Search among 8 crystals that contain tin for a band gap of 1.04 eV within 0.06 eV, calculating one candidate at a time with LDA (VWN) in FLEUR MaX-R8.1. Relaxation of the structures was done earlier, with r2SCAN.

Each candidate with its known mean atomic mass:

```
candidate      structure  mean atomic mass (u)
In2Sn       antifluorite                 116.1
Cu2ZnSnSe4           I-4                  78.4
SnTe           rock salt                 123.2
TiSnO4            I4_1md                  38.4
ZrSnO3              P4mm                  51.6
CoAu3Sn4            P2/m                 140.6
Sr2ZrSnO6          Fm-3m                  48.1
SnS2               Fd-3m                  60.9
```

For crystals that contain tin, earlier results link a higher mean atomic mass mostly to a smaller band gap, which guides the next choice.

Run 1 is Sr2ZrSnO6, with band gap at 4.08 eV. The result is too high, so CoAu3Sn4 follows, its mean atomic mass higher at 140.6 u. Result 0.00 eV. The last two results, joined by a straight line, reach the target at a mean atomic mass of approximately 117.0 u. The next candidate is therefore In2Sn (116.1 u), giving 0.00 eV. The value lies below the target, and a candidate with a lower mean atomic mass is taken: SnS2 (60.9 u), which gives 1.02 eV. This crystal lies within tolerance of the target, and the search is complete.